Looking for the biaxial strain in the (0001) plane that gives MoSiSn (P3_212) the wanted volume per atom

Looking for the biaxial strain in the (0001) plane that puts the volume per atom of MoSiSn (P3_212) at 15.93 Å³ to within 0.02 Å³, using MACE-MPA-0 calculations in MACE 0.3.16. The available settings are limited to -3, -2, -1 and 0 %, and the answer must be sought among these.

Starting point -1 %, result 16.10 Å³. The value so far is too high. Since stretching a crystal usually gives it more volume, the next run uses -3 %, which gives 15.79 Å³. Going by a linear estimate, about -2.1 %. The nearest setting is -2 %, giving 15.94 Å³. Close enough to 15.93 Å³, so we're done.